For Ba2TiSnO6 (P4/mmm), the strain along [110] under uniaxial stress is varied until the band gap is 2.17 eV within 0.01 eV. Each run is an r2SCAN calculation in VASP 6.6.1. The settings open to us are limited to 0, +1.5, +3 and +4.5 %.

A first calculation at 0 % yields 2.25 eV. The first run used an extreme setting and gave a value that is too high, so only settings on one side remain. Next is +1.5 %, which gives 2.22 eV.

Following a straight line through the last two runs, about +4.0 % should hit the target. At +4.5 %, the nearest setting available, the result is 2.10 eV. A linear estimate from the last two runs points to about +2.8 %. The closest available setting, +3 %, gives 2.17 eV. This is within the tolerance, so the search ends.